Using GPAW with HSE06@PBE, runs at several settings were made to find the biaxial strain in its plane at which the minimum direct gap of WMoSe4 (single layer) is 1.678 eV, within 0.020 eV. These calculations start from crystal structures which had been relaxed with LDA beforehand. Only the settings 0, +1.5, +3 and +4.5 % were available for the runs.

At +1.5 %, the first calculation gives 1.994 eV. Because the value is too high and the direction is not yet known, the next run was made at +4.5 %, and it gives 1.673 eV. As this falls within the allowed deviation from 1.678 eV, the search stopped here, having taken two runs in total.